Selection among films with (110) faces by surface energy

Among 11 films with (110) faces, a crystal is sought whose surface energy is 2.4 J/m² ± 0.1 J/m². Candidates are calculated one by one with PET-MAD-S 1.6 in UPET. Values of mean nearest-neighbour distance for the candidates, from earlier calculations:

| candidate | crystal structure | film | mean nearest-neighbour distance (Å) |
|---|---|---|---|
| ZrC(110) | rock salt | 8.3 Å | 2.268 |
| Sn(110) | I4/mmm | 20.1 Å | 3.196 |
| LiAl2Rh(110) | Heusler | 12.7 Å | 2.540 |
| Ni2AgSn(110) | Heusler | 6.5 Å | 2.600 |
| Ga2InN3(110) | Cmc2_1 | 9.9 Å | 1.941 |
| CaTe(110) | rock salt | 20.0 Å | 3.140 |
| AlN(110) | rock salt | 12.9 Å | 1.964 |
| InAs(110) | zinc blende | 8.6 Å | 2.621 |
| WMoSi4(110) | C2/m | 5.9 Å | 2.529 |
| Ta2V(110) | I4/mmm | 4.5 Å | 2.524 |
| Hg2SeS(110) | Pmc2_1 | 3.7 Å | 2.509 |

The choice is guided by earlier results for films with (110) faces, in which a larger mean nearest-neighbour distance was mostly accompanied by a lower surface energy.

1. Run 1: Ta2V(110), 2.6 J/m².
2. Too high. Next: Ni2AgSn(110), with a larger mean nearest-neighbour distance (2.600 Å). Result: 1.2 J/m².
3. From a straight line through the two latest results, the mean nearest-neighbour distance sought is about 2.535 Å, so LiAl2Rh(110), whose mean nearest-neighbour distance of 2.540 Å is nearest among those remaining, is calculated next. It gives 1.4 J/m².
4. The value is below the target, which calls for a smaller mean nearest-neighbour distance. WMoSi4(110), at 2.529 Å, gives 2.4 J/m².

This is the crystal sought. The search is complete after four runs.